Finding the pressure that gives Tc (hcp) a wanted mean nearest-neighbour distance

This entry determines, by PBEsol calculations in ABINIT 10.8.3, the pressure at which Tc (hcp) attains a mean nearest-neighbour distance of 2.6743 Å within 0.0020 Å. Calculations can be done at 0, 5, 10 and 20 GPa and at no other settings.

The run at 10 GPa comes first and gives 2.6607 Å.

So far the result is too low. It is known that pressure usually brings the atoms closer together. This points me to 5 GPa, and that run gives 2.6730 Å. The result falls inside the tolerance, and I stop the search at this point.